Question: at what biaxial strain in the (001) plane is the density of HfTi2NbO8 (Pmmm) equal to 5.94 g/cm³, within 0.01 g/cm³? Method: PBEsol calculations with CP2K 2026.2. The choice is limited to -1, 0, +1 and +2 %, the only settings at which runs can be made.

The first run, at 0 %, gives 6.13 g/cm³. The value is too high. Since stretching a crystal usually lowers its density, the next setting to try is +2 %, which gives 5.94 g/cm³. This meets the target within the tolerance, and the search ends.